## Selecting among crystals of space group Pnnm by minimum optical phonon frequency

Which of the 8 crystals of space group Pnnm has a minimum optical phonon frequency of 127.05 cm⁻¹? A result within 4.00 cm⁻¹ is accepted, and the minimum optical phonon frequency is obtained for each candidate separately from WC calculations in SIESTA. For each candidate, the volume per atom has been calculated previously. These values are collected in the table.

```
candidate,volume per atom (Å³)
FeSe2,16.360
InTe,29.479
CoCuSn2,17.323
CuPdSn2,19.345
RuAs2,16.966
InSe,25.762
NiCuSn2,17.471
InS,22.977
```

For crystals of space group Pnnm, earlier results indicate that the minimum optical phonon frequency is mostly lower where the volume per atom is larger. This trend is used in choosing the next candidate. InSe is calculated first. The result is 33.68 cm⁻¹. The value lies below the target. A candidate with a smaller volume per atom is therefore needed, and FeSe2, with 16.360 Å³, is calculated, giving 147.02 cm⁻¹. The linear estimate from the last two results is a volume per atom of about 18.017 Å³. Since NiCuSn2, at 17.471 Å³, is the closest candidate remaining, it is calculated next, giving 51.93 cm⁻¹. A straight line through the last two results puts the target at a volume per atom of about 16.593 Å³. Of the remaining candidates, RuAs2 comes nearest (16.966 Å³), and it gives 126.90 cm⁻¹. This crystal is therefore the one sought, and the search is ended.